This memo tracks a search through 12 crystals that contain nickel for a density of 8.817 g/cm³, within 0.200 g/cm³. Each candidate is run separately with PBEsol in VASP 6.6.1.

Each candidate's mean atomic mass is known beforehand and is listed here.

```
candidate,mean atomic mass (u)
Al3NiAg2 (P4/mmm),59.23
CoNiSi2 (Pmc2_1),43.45
NiPtSiGe (Pmm2),88.62
Y2NiSi3 (P-6m2),53.46
CoNiCu (C2),60.39
Ti2NiPtSn2 (R3m),97.82
CoNi7Si3Ge (Pm),52.22
LaCoNi4 (Cmmm),72.10
ZrNiGe2 (Pmn2_1),73.79
CoNiSiGe (Pmmm),54.59
Ni3Au3Sn2 (R-3m),125.55
CoNi4Si5 (Cmmm),43.41
```

Earlier results for crystals that contain nickel show that a higher mean atomic mass mostly goes with a higher density. We use that to guide the choice.

The first candidate is NiPtSiGe, and its density comes out at 10.755 g/cm³.

Since the value is too high, we try LaCoNi4, which has a lower mean atomic mass of 72.10 u. Result: 8.729 g/cm³.

That matches the target of 8.817 g/cm³, and the search ends with this crystal.